### Screening crystals of three elements for a chosen effective hole mass

Let us find, among 11 crystals of three elements, one whose effective hole mass is 0.26 mₑ within 0.03 mₑ. We calculate the candidates one by one with LDA in CP2K. From earlier calculations we already know the band gap of every candidate:

\begin{tabular}{lrr}
\hline
candidate & structure & band gap (eV) \\
\hline
Sn3Se4S2 & Cm & 0.37 \\
ScInN2 & I4\_1/amd & 1.61 \\
Al4As3P & R3m & 1.38 \\
MgSnO2 & Cm & 2.38 \\
Si3Ge3N8 & R-3m & 1.77 \\
In2CdS4 & spinel & 1.05 \\
AlGa2Sb3 & I-4m2 & 0.50 \\
ScInO3 & C2/m & 2.91 \\
MgSiAs2 & I-42d & 1.40 \\
BiSBr & Pnma & 1.69 \\
Al4AsP3 & P3m1 & 1.60 \\
\hline
\end{tabular}

Earlier results for crystals of three elements show that those with a larger band gap mostly have a larger effective hole mass. We use this to guide the choice.

First up is ScInN2, with a result of 0.50 mₑ. Too high a result points to a smaller band gap, and Al4As3P, at 1.38 eV, is calculated next, yielding 0.28 mₑ. The result is close enough, so the search can stop here with this crystal.